The task is to find, among 14 crystals that contain platinum, a crystal whose Fermi velocity is 2.64 ×10⁵ m/s, to within 0.30 ×10⁵ m/s. Each candidate is calculated in turn with PBEsol in SIESTA 5.4.2. For each candidate, the volume per atom is known from earlier calculations:

```
candidate     structure  volume per atom (Å³)
FePt            WC type                13.519
CoNiPtRu           Pmmm                12.384
Li2GaPt           F-43m                13.586
Pt3Rh              Cmmm                14.636
CoPtSeO             R3m                13.645
Zn2Pt      antifluorite                16.816
CuPt2            I4/mmm                13.784
ZnPt             P4/mmm                13.925
TiHgPt2         Heusler                16.209
LiTiPt2         Heusler                14.064
PtMo            WC type                15.024
FeCoNiPt           Pmmm                11.951
CoPt            WC type                13.079
AlPt             P4/mmm                14.466
```

The choice is guided by earlier results for crystals that contain platinum. In these, a larger volume per atom mostly comes with a higher Fermi velocity. For the first candidate, TiHgPt2, the Fermi velocity is 4.73 ×10⁵ m/s. This is above the target. A smaller volume per atom should help. PtMo has a volume per atom of 15.024 Å³, and its result is 5.69 ×10⁵ m/s. Here the result for PtMo went the wrong way, against what the rule of thumb suggests. The volume per atom is therefore not all that counts. We continue with the search. Since the value is too high, the next candidate should have a smaller volume per atom. We choose CuPt2 (13.784 Å³), which gives 3.50 ×10⁵ m/s. A straight line through the last two results puts the target at a volume per atom of about 13.297 Å³. Of the remaining candidates, CoPt comes nearest, with 13.079 Å³, and gives 3.73 ×10⁵ m/s. The result for CoPt moved away from the target, against the rule of thumb. So the volume per atom is not all that counts. The search continues. As the result is too high, CoNiPtRu was taken next because of its smaller volume per atom, 12.384 Å³, and it gives 2.72 ×10⁵ m/s. That is close enough to 2.64 ×10⁵ m/s, and the search ends with this crystal.